## Finding a crystal with a given band gap among crystals of space group Cm that contain tellurium

Among 11 crystals of space group Cm that contain tellurium, we looked for a band gap of 0.46 eV, within 0.03 eV. The band gap was computed with PBE in the unnamed code for one candidate at a time. The mean atomic mass of each candidate is known and given in the table.

```
candidate	mean atomic mass (u)
Ge2Pb2TeSe3	116
Cd5Te4S	110
Zn3CdTe2SeS	84
Zn4Te2SeS	78
Sc2Ge2Te5	97
Li4Nb3Mn3Te2O16	35
Sc2GeSnTe5	102
Pt3Te4Se2	139
CdPb3TeSe3	137
Sn4Te2SeS5	81
Zn4Cd2Te3S3	80
```

The choice of candidates followed a trend from earlier results for crystals of space group Cm that contain tellurium. In these, the band gap mostly falls as the mean atomic mass rises.

1. The first calculation, for Zn3CdTe2SeS, gives 0.66 eV.
2. To lower the result, we chose Sc2GeSnTe5, whose mean atomic mass is higher (102 u). This gives 0.47 eV.

This is the crystal that was sought.